### Screening crystals of space group Amm2 for a given minimum direct gap

Using VASP with rev-vdW-DF2, we calculate the minimum direct gap of 11 crystals of space group Amm2 one at a time, until one reaches 0.695 eV within 0.090 eV.

We already know the mean atomic mass of each crystal, and the table gives these values.

| candidate | mean atomic mass (u) |
|---|---|
| SnPbSe2 | 121.0 |
| GaBAsN | 42.4 |
| GePbSeS | 97.7 |
| InAgBrCl | 84.5 |
| BaSn2PbO6 | 67.8 |
| AlB7N8 | 13.4 |
| Na2ICl | 52.1 |
| In2IBr | 109.1 |
| PbZrO3 | 69.3 |
| SnPbTe2 | 145.3 |
| ScB2N3 | 18.1 |

The choice is guided by what earlier results show for crystals of space group Amm2. Within this group, a higher mean atomic mass mostly comes with a smaller minimum direct gap.

Our starting candidate is Na2ICl. Its minimum direct gap turns out to be 3.182 eV.

This is too high, so we turn to a crystal with a higher mean atomic mass: SnPbTe2, whose mean atomic mass is 145.3 u. It gives 0.664 eV.

With this, the target of 0.695 eV is met, and the search among the crystals ends.